The task is to find which of 9 crystals of three elements has an effective hole mass of 0.46 mₑ, within 0.03 mₑ. The effective hole mass is computed with vdW-DF-cx in VASP, one candidate at a time. The structures used here were first relaxed with PBEsol. The tabulated values were then calculated on those fixed structures.

Earlier calculations give the following values of minimum direct gap for the candidates:

| candidate | structure | minimum direct gap (eV) |
|---|---|---|
| GaIn2N3 | Immm | 0.4 |
| GaAlAs2 | R3m | 0.8 |
| Sc4InN5 | R-3m | 1.4 |
| Li7NbO6 | R3 | 4.1 |
| GaAlN2 | R3m | 2.7 |
| RbGaH4 | I-4m2 | 3.9 |
| Sr2SnO4 | I4/mmm | 3.3 |
| Al2GaN3 | Immm | 2.9 |
| Sc2GaN3 | Immm | 1.7 |

Among crystals of three elements, a larger minimum direct gap has mostly gone with a larger effective hole mass in earlier results, and this guides which candidate to try next. The calculation for GaAlAs2, our first candidate, returns 0.18 mₑ. Since the value is too low, the next choice is Sc2GaN3, whose minimum direct gap of 1.7 eV is larger. It yields 0.44 mₑ. That result is within the tolerance, so this crystal is the one sought.